**Picking a crystal from films with (110) faces by its density of states near the Fermi level**

Among 11 films with (110) faces, the search looks for one whose density of states near the Fermi level comes to 1.053 states/eV per atom, give or take 0.030 states/eV per atom, calculating candidates one by one with r2SCAN+rVV10 in the unnamed plane-wave code. Each candidate's mean nearest-neighbour distance has been calculated before, and those values are collected below.

\begin{tabular}{lrrr}
\hline
candidate & crystal structure & film & mean nearest-neighbour distance (Å) \\
\hline
MgSc(110) & CsCl type & 7.6 Å & 3.0586 \\
Ta2Ni3(110) & P4/nmm & 4.4 Å & 2.4087 \\
Hf2TiC3(110) & I4/mmm & 9.1 Å & 2.1974 \\
Nb8In(110) & I4/mmm & 20.8 Å & 2.8083 \\
ScAl2GaP4(110) & P4/mmm & 5.2 Å & 2.4492 \\
Cu(110) & fcc & 5.0 Å & 2.4487 \\
Ta3WMo2(110) & P4/mmm & 6.8 Å & 2.7497 \\
NiSn(110) & Pnma & 9.6 Å & 2.4967 \\
HfTiSi2Ge2(110) & F222 & 4.3 Å & 2.5663 \\
BeNi(110) & CsCl type & 9.1 Å & 2.2146 \\
NiSi(110) & Pnma & 8.4 Å & 2.2071 \\
\hline
\end{tabular}

Earlier results for films with (110) faces offer a useful guide: among them, a larger mean nearest-neighbour distance mostly goes with a higher density of states near the Fermi level. That pattern shapes the choice of which candidate to try.

To start with, MgSc(110) is calculated and gives 1.386 states/eV per atom. The value lies above the target. A smaller mean nearest-neighbour distance is needed, and Nb8In(110), with 2.8083 Å, gives 1.044 states/eV per atom. That is within the tolerance, so this crystal is the one the search was looking for, found after two runs.